Searching crystals that contain cobalt for one with the wanted density

I went looking among 10 crystals that contain cobalt for one with a density of 11.979 g/cm³ (tolerance 0.200 g/cm³), running SevenNet with SevenNet-l3i5 on one candidate after another.

These are the candidates, each with its known mean atomic mass:

| candidate | structure | mean atomic mass (u) |
|---|---|---|
| Co3Ru3WMo | Pm | 95.0 |
| Co4Ni2Rh | R3m | 65.1 |
| Fe3CoNi5Pt3 | Pmm2 | 92.1 |
| Mn2Co4HgGe | R-3m | 77.4 |
| Al3FeCo2Ni2 | I4mm | 46.5 |
| Mg3CoSi2O8 | Pmc2_1 | 22.6 |
| TiCo4Ge | P-6m2 | 59.4 |
| MnFe3Co4P4 | Pm | 48.5 |
| CoIrRu | P3m1 | 117.4 |
| NbMnGaCo | F-43m | 69.1 |

Earlier results for crystals that contain cobalt show that those with a higher mean atomic mass mostly have a higher density, so I used that to guide my choice. First up was Al3FeCo2Ni2, at 6.491 g/cm³. As the last result was too low, the search moved to a higher mean atomic mass and took Co3Ru3WMo (95.0 u), giving 11.959 g/cm³. So this is the crystal I was looking for, and I stopped after two runs.